## Search among crystals that contain lead for a target band gap

The search concerns 12 crystals that contain lead, of which one with a band gap of 3.44 eV (within 0.10 eV) is wanted. Each band gap is calculated separately with HSE06 in VASP 6.6.1. Earlier calculations give the following values of the mean nearest-neighbour distance for the candidates.

```
candidate    structure  mean nearest-neighbour distance (Å)
CaPbP2           I-42d                               2.6546
CaSn2PbO6       P4/mmm                               2.1868
Mg2SiPbP4          I-4                               2.3668
BeHg2PbTe4         R3m                               2.7316
CaPbF4          P4/mmm                               2.4377
BaPb3       Cu3Au type                               3.6038
SnPb5Se6          C2/m                               3.0501
HfPb2Se4        I4/mmm                               2.6687
Pb2Bi2O7         Fd-3m                               2.2074
ZnSnPbSe3         P3m1                               2.6642
CaMgPb2P4       P222_1                               2.6233
PbF3             Fm-3m                               2.1169
```

For crystals that contain lead, a larger mean nearest-neighbour distance has mostly been found together with a smaller band gap. The next candidate is chosen on this basis.

The first candidate is ZnSnPbSe3, for which a band gap of 1.15 eV is obtained. The result falls short of the target, and a candidate with a smaller mean nearest-neighbour distance is therefore chosen, namely PbF3 (2.1169 Å). It yields 3.40 eV. A value of 3.40 eV is obtained for PbF3, which meets the target. In total, two runs were made.